Among 14 crystals of space group P6/mmm that contain hydrogen, the aim was to find one with a volume per atom of 10.25 Å³ within 0.60 Å³. The volume per atom was calculated for one candidate at a time with PBE in the unnamed plane-wave code. The following table gives the mean atomic mass of each candidate, which was available beforehand.

```
candidate  mean atomic mass (u)
InH                       57.91
GaH2                      23.91
In3B2H3                   46.14
SnH2                      40.24
MoH8                      11.56
H2Se                      27.00
ScH5                       8.33
TiH5                       8.82
LiH5                       2.00
Ga3H5                     26.78
Pb4H                     165.96
TiB2H2                    14.30
CdH                       56.71
BiH4                      42.60
```

Earlier results for crystals of space group P6/mmm that contain hydrogen had shown a tendency for those with a higher mean atomic mass to have a larger volume per atom as well, and the search made use of this.

The initial candidate, TiB2H2, gave a volume per atom of 7.94 Å³. Since the value fell short of the target, the next candidate had a higher mean atomic mass. This was Ga3H5 (26.78 u), which gave 12.04 Å³. Fitting a straight line to the last two points gave a mean atomic mass of roughly 21.33 u for the target. The candidate nearest to this, GaH2 (23.91 u), gave 8.36 Å³. No further candidate was calculated. Taken together, the results and the search rule indicated mean atomic mass between 23.91 u and 26.78 u for the wanted crystal, yet no untried candidate had a value there. Of all the results, that of Ga3H5 came closest, with 12.04 Å³.